To find the biaxial strain in the (10-10) plane that brings the mean nearest-neighbour distance of MgZn3CdO5 (R3m) to 1.999 Å (tolerance 0.002 Å), we ran a series of PBE calculations in VASP. Only the settings -3, -1.5, 0, +1.5 and +3 % are accessible in the present set of runs.

Our initial setting of +3 % gives 2.035 Å.

At this stage the result was too high. It is known that stretching a crystal usually moves its atoms apart, so 0 % was chosen next, giving 2.010 Å.

At −1.5 %, the setting closest to the linear estimate of −1.3 %, the result is 1.998 Å.

The result agrees with the target of 1.999 Å within the tolerance, so the search stopped here.